**Finding a wanted formation energy within crystals of space group I-4**

Among 13 crystals of space group I-4, one with a formation energy of −1.652 eV/atom, within 0.060 eV/atom, was sought. Candidates were calculated one after another with PBE in VASP 6.6.1. The table below gives the known mean atomic mass of every candidate.

```
candidate     mean atomic mass (u)
NiPd2P                       75.63
ZnSO4                        26.91
BaCuSnTe4                   118.57
LiPbBO4                      41.28
AlGaCdS4                     48.19
Cd4SiGeO8                    48.45
ZnAl2Se4                     62.18
Co2NiAs                      62.87
AlIn4Sb5                    109.51
Ga5Sb4As                     91.06
Mn3Ge3Sn2As6                 76.40
InPS4                        45.67
ZrHfTi2O8                    41.12
```

The search drew on earlier results for crystals of space group I-4, in which a higher mean atomic mass mostly coincided with a higher formation energy.

The first candidate was ZnAl2Se4, with a calculated formation energy of −0.833 eV/atom. The result lay above the target. The next candidate, ZrHfTi2O8, had a lower mean atomic mass (41.12 u) and gave −3.262 eV/atom. A linear estimate from the last two results placed the target near a mean atomic mass of 55.08 u. The closest candidate left was Cd4SiGeO8, at 48.45 u, which gave −1.584 eV/atom. A straight line through the last two results put the target at a mean atomic mass of about 48.15 u. Of the remaining candidates, AlGaCdS4 came nearest (48.19 u) and gave −0.828 eV/atom. The rule of thumb failed for AlGaCdS4, whose result lay further from the target. The mean atomic mass was therefore not the whole story, and the search proceeded. Since the value exceeded the target, LiPbBO4 was chosen for its lower mean atomic mass of 41.28 u. Its result was −1.686 eV/atom. This was the crystal sought, and the search for −1.652 eV/atom ended after five runs.